The task is to find, among 9 films with (100) faces, a crystal whose band gap is 3.093 eV. A deviation of 0.100 eV is allowed. The calculations use r2SCAN in the unnamed plane-wave code, one crystal after another.

Each candidate's mean nearest-neighbour distance is known from earlier calculations and is shown in the table.

| candidate | crystal structure | film | mean nearest-neighbour distance (Å) |
|---|---|---|---|
| Sr2TiSnO6(100) | I4/m | 8.5 Å | 2.038 |
| Sc4AlN5(100) | I4/m | 6.9 Å | 2.054 |
| Ca4P2O(100) | I4/mmm | 9.0 Å | 2.523 |
| NbWO4(100) | – | 10 Å, O at the surface | 1.957 |
| ScZnPd(100) | Cmcm | 8.5 Å | 2.647 |
| Nb7Ru(100) | I4/mmm | 9.1 Å | 2.712 |
| GaIn4Bi3As2(100) | I-4m2 | 9.2 Å | 2.726 |
| GeO2(100) | rutile | 6.6 Å | 1.836 |
| BaAgSeF(100) | P4/nmm | 8.6 Å | 2.590 |

To choose, we look at earlier results for films with (100) faces. There, a smaller band gap mostly goes with a larger mean nearest-neighbour distance. We start with Ca4P2O(100). The result is 1.128 eV. Too low. We move to a smaller mean nearest-neighbour distance and choose NbWO4(100) (1.957 Å). This gives 0.000 eV. The value for NbWO4(100) went away from the target. The mean nearest-neighbour distance is clearly not the only factor. The search continues. We are too low. A crystal with a smaller mean nearest-neighbour distance should help. GeO2(100) has 1.836 Å and gives 3.124 eV. This matches the target of 3.093 eV, so this crystal is the answer.